This memo describes a search among 8 films that contain aluminium for one with a surface energy of 0.62 J/m², within 0.03 J/m². Candidates are calculated one by one with CHGNet 0.3.0+D3(BJ) in the chgnet package. The following table summarises the mean nearest-neighbour distance of the candidates, taken from earlier calculations.

| candidate | crystal structure | film | mean nearest-neighbour distance (Å) |
|---|---|---|---|
| Al4GaAs5(100) | Imm2 | 4.0 Å | 2.397 |
| Al2GaAsP2(11-20) | P3m1 | 5.9 Å | 2.346 |
| Al2Ga2SbAsP2(010) | Cm | 4.0 Å | 2.390 |
| AlP(10-10) | wurtzite | 6.7 Å | 2.336 |
| AlSb(110) | zinc blende | 6.6 Å | 2.625 |
| Ga3AlAs4(11-20) | P3m1 | 8.1 Å | 2.430 |
| TaAlO4(001) | P2/c | 4.9 Å | 1.840 |
| AlGa4InN6(010) | Cm | 4.9 Å | 1.896 |

Earlier results for films that contain aluminium show that those with a larger mean nearest-neighbour distance mostly have a lower surface energy. This guides the choice of the next candidate.

A first calculation, for TaAlO4(001), gives 1.28 J/m².

Since the result exceeds the target, the next candidate should have a larger mean nearest-neighbour distance. This is Al2Ga2SbAsP2(010) (2.390 Å), which gives 0.63 J/m².

The search is therefore complete, with this crystal as the result after two runs.